## Tuning the volume per atom of GeSnO4 (P2/c) by varying the biaxial strain in the (001) plane

The task is to find the biaxial strain in the (001) plane at which GeSnO4 (P2/c) has a volume per atom of 10.33 Å³, within 0.03 Å³. For this, calculations are made with PET-MAD-S 1.6 in UPET. Runs are restricted to a fixed set of settings, namely -2, -1, 0, +1 and +2 %.

To begin with, a calculation is made at +2 %. It gives 10.70 Å³. The result obtained so far is too high. This can be corrected by using the fact that stretching a crystal usually gives it more volume. On that basis 0 % is chosen, giving 10.44 Å³. The next setting is found with a straight line through the last two runs, which meets the target at about -0.8 %. At -1 %, the nearest setting available, a value of 10.32 Å³ is obtained. The difference from the target, 10.33 Å³, is now within the tolerance, so the search can be ended.

The table below summarises the runs described above, listed in the order in which they were performed.

| strain (%) | volume per atom (Å³) |
|---|---|
| 2 | 10.70 |
| 0 | 10.44 |
| -1 | 10.32 |